Finding the right elastic constant C11 among crystals that contain zinc

Here the search runs over 10 crystals that contain zinc: the aim is an elastic constant C11 of 73 GPa, within 5 GPa, and each candidate is calculated on its own with LDA in CP2K. For each candidate, the formation energy has already been calculated. Those values are as follows.

| candidate | structure | formation energy (eV/atom) |
|---|---|---|
| ZnGeTe2 | R-3m | -0.1152 |
| ZnSnSe2 | R3m | -0.3777 |
| Zn2CdHgTe4 | P3m1 | -0.3144 |
| ScZnInO4 | R3m | -2.4531 |
| Zn3CdO4 | P-4m2 | -1.4855 |
| ZnSnAsP | P3m1 | -0.1280 |
| ZnSn3S4 | Pm-3m | -0.4348 |
| Zn2TeSe | I-42d | -0.5430 |
| Zn2HgBiP | P4mm | 0.1356 |
| Zn5Te2S3 | R3m | -0.6577 |

Looking at earlier results for crystals that contain zinc, a higher formation energy generally comes with a lower elastic constant C11. This trend, limited to crystals that contain zinc, shapes the search.

1. Beginning with ZnGeTe2, we obtain an elastic constant C11 of 99 GPa.
2. Too high, so we turn to a higher formation energy, choosing Zn2HgBiP (0.1356 eV/atom), which gives 74 GPa.

With that result, the search has found its crystal, after two runs.